Here the question is which of 13 indium-doped crystals reaches a change in volume per atom of 1.2 % within 0.1 %, answered by calculating one candidate at a time with PBEsol in VASP. Earlier calculations provide the distance to the site's neighbours of each candidate, as given in the table below.

\begin{tabular}{lrrr}
\hline
candidate & crystal structure & defect & mean distance to neighbours (Å) \\
\hline
MgZnO2 & R-3m & In-doped, cell of 28 atoms & 2.216 \\
ZrO2 & Pca2\_1 & In-doped, cell of 24 atoms & 2.232 \\
TiCo2Sn & Heusler & In-doped, cell of 32 atoms & 2.616 \\
Si11Sn & P-4m2 & In-doped, cell of 48 atoms & 2.554 \\
CdSnAs2 & R-3m & In-doped, cell of 28 atoms & 2.819 \\
Ge3Sn & P-3m1 & In-doped, cell of 32 atoms & 2.623 \\
TiN & rock salt & In-doped, cell of 32 atoms & 2.188 \\
BaTi2PbO6 & I4mm & In-doped, cell of 30 atoms & 2.101 \\
BaZrO3 & cubic perovskite & In-doped, cell of 40 atoms & 2.149 \\
Si9Ge & Cm & In-doped, cell of 30 atoms & 2.536 \\
TiNF & I4\_1md & In-doped, cell of 30 atoms & 2.128 \\
WSnO4 & P2\_13 & In-doped, cell of 24 atoms & 2.224 \\
La2CuAgSi2 & P-6m2 & In-doped, cell of 24 atoms & 2.532 \\
\hline
\end{tabular}

Earlier results for indium-doped crystals show that those with a larger distance to the site's neighbours mostly have a smaller change in volume per atom. This trend guided the choice of candidates.

1. The first candidate is In-doped MgZnO2, with a calculated change in volume per atom of 4.6 %.
2. Too high. A crystal with a larger distance to the site's neighbours is chosen, In-doped Ge3Sn (2.623 Å), and gives -0.2 %.
3. From a straight line through the two most recent results, the target corresponds to a distance to the site's neighbours of roughly 2.504 Å. The nearest remaining candidate, In-doped La2CuAgSi2 (2.532 Å), gives 1.2 %.

Because this result lies within the tolerance, this crystal is the one sought, identified after three runs.